I am looking for a crystal among 10 crystals of space group P4/mmm that contain oxygen whose Fermi velocity is 6.884 ×10⁵ m/s, give or take 0.200 ×10⁵ m/s. Each candidate is calculated separately with LDA in SIESTA.

The candidates and their volumes per atom, taken from earlier calculations, are listed below.

| candidate | volume per atom (Å³) |
|---|---|
| SrAgO2 | 14.1 |
| CaCuO2 | 11.2 |
| InHgO | 17.8 |
| WClO2 | 16.8 |
| CaFeO2 | 10.8 |
| NaInO | 15.8 |
| SrCuO2 | 12.6 |
| CaCoO2 | 10.7 |
| InAuO | 16.7 |
| InAgO | 16.4 |

For crystals of space group P4/mmm that contain oxygen, earlier results link a larger volume per atom to a higher Fermi velocity in most cases. That guided which candidate I took.

The first candidate is InHgO, with a Fermi velocity of 7.790 ×10⁵ m/s. That is too high, so the next candidate should have a smaller volume per atom. I chose InAgO, whose volume per atom is 16.4 Å³. It gives 5.289 ×10⁵ m/s. A straight line through the last two results puts the target at a volume per atom of about 17.3 Å³. Of the remaining candidates, WClO2 comes nearest (16.8 Å³), and it gives 6.892 ×10⁵ m/s. This is the crystal I was looking for, so the search ends here.